Setting the density of Te (Pm-3m) by adjusting the share of Te replaced by S

We want the share of Te replaced by S at which Te (Pm-3m) has a density of 6.5 g/cm³, give or take 0.2 g/cm³, and find it with PBE in VASP. We can run calculations at 0, 37.5, 75 and 100 % and at no other settings.

Starting at 100 %, the result is 3.1 g/cm³. With the first run at the end of the available range and its result too low, the search can only move one way. Next is 37.5 %, which gives 5.7 g/cm³. The result moved towards the target without reaching it, so 0 %, further along, is next. It yields 6.5 g/cm³. That is within the tolerance, and the search is complete.